An ionisation energy of 3.14 eV, within 0.09 eV, is wanted from one of 10 films that contain scandium. Calculations with PBE in VASP 6.6.1 test the candidates one after another.

We already know the band gaps from earlier calculations. They are:

```
candidate,crystal structure,film,band gap (eV)
Sc2Se3(010),Pnma,5.7 Å,1.33
LuScO3(001),C2/m,17.6 Å,3.79
ScAl2N3(0001),P-3m1,12.7 Å,2.64
LuSc2N3(010),Immm,4.6 Å,0.46
Sc2Si2O7(110),C2/m,5.1 Å,3.60
KScTeS(11-20),R3m,6.1 Å,1.11
Sc2GeTe4(100),I-4m2,8.9 Å,0.60
ScCuTe2(11-20),P3m1,6.3 Å,0.50
Sc2GaN3(010),Immm,9.0 Å,0.96
Sc2AlInN4(010),C2/m,4.8 Å,0.28
```

Earlier results for films that contain scandium link the two properties: a larger band gap usually means a higher ionisation energy. We use this to choose. We start with LuScO3(001), which gives 6.09 eV. The value is too high. Next comes LuSc2N3(010), whose band gap is smaller, at 0.46 eV. It gives 3.13 eV. This is the crystal we looked for.